Matching a target minimum direct gap in SrCl2 (Pnnm) by varying the thickness of a film with (010) faces

Which thickness of a film with (010) faces gives SrCl2 (Pnnm) a minimum direct gap of 5.171 eV, within 0.006 eV? To find out, we ran PBEsol calculations in Quantum ESPRESSO at several settings. The calculations are restricted to the following settings: 6.6, 10, 13.3 and 16.6 Å.

At 16.6 Å, the starting point, the result is 5.052 eV. Since the value from the first run is too low and that run already used the end of the range, every remaining candidate lies on one side. The next candidate, 10 Å, gives 5.069 eV.

The direction was right and the step too short. A run further on, at 6.6 Å, gives 5.168 eV. This is within the tolerance, and the search ends with three runs in total.